This entry tracks the search for the pressure that brings the lattice parameter a of LiInO (P4_222) to 6.124 Å, within 0.020 Å, using PBE calculations in SIESTA. Runs exist for 0, 2, 4, 6 and 8 GPa and for no other settings.

We start at 2 GPa, which gives 6.368 Å.

The value so far is too high. Since pressure usually shortens the lattice parameters, the next setting to try is 4 GPa, which gives 6.274 Å.

Drawing a straight line through the last two results puts the target near 7.2 GPa. The nearest setting we can use is 8 GPa, with a result of 6.118 Å.

That is within the tolerance, so the search stops here.